Screening crystals that contain tin by band gap

I looked for one of 15 crystals that contain tin with a band gap of 2.69 eV within 0.10 eV, calculating the candidates one by one with WC in GPAW 26.7.0. The structures had already been relaxed with PBEsol before any of these calculations. Here are the candidates with their mean atomic mass, which we already know:

| candidate | structure | mean atomic mass (u) |
|---|---|---|
| V3Mn3Sn2 | Amm2 | 69.38 |
| HfSnO4 | Cmmm | 60.20 |
| Fe6AgSn4 | R-3m | 83.43 |
| MgSnO3 | R-3 | 38.20 |
| Sn2OF2 | P4_2/nmc | 58.28 |
| FeCo2Sn | Heusler | 73.11 |
| SnSe | rock salt | 98.84 |
| Ge5Sn2Pb3 | C2 | 122.22 |
| ZrSnPb2O6 | I4mm | 72.03 |
| Mg2HfSnO6 | R3 | 44.18 |
| SnO2 | P3_221 | 50.24 |
| SiGeSn2O8 | C2 | 38.84 |
| Si2Sn | P3m1 | 58.29 |
| TiSnPb2O6 | Pmm2 | 67.70 |
| SnC3O8 | C2 | 23.56 |

Within crystals that contain tin, earlier results point to a smaller band gap for those with a higher mean atomic mass in most cases, so I used that as a guide.

V3Mn3Sn2 was calculated first and gave a band gap of 0.00 eV.

That is too low, so the next candidate had a lower mean atomic mass: SnC3O8, at 23.56 u. It gave 2.89 eV.

Going by a straight line through the last two results, the target should lie at a mean atomic mass near 26.73 u. I chose MgSnO3 (38.20 u), the closest of those not yet tried, and got 2.73 eV.

So this is the crystal in question, and the search ended after three runs.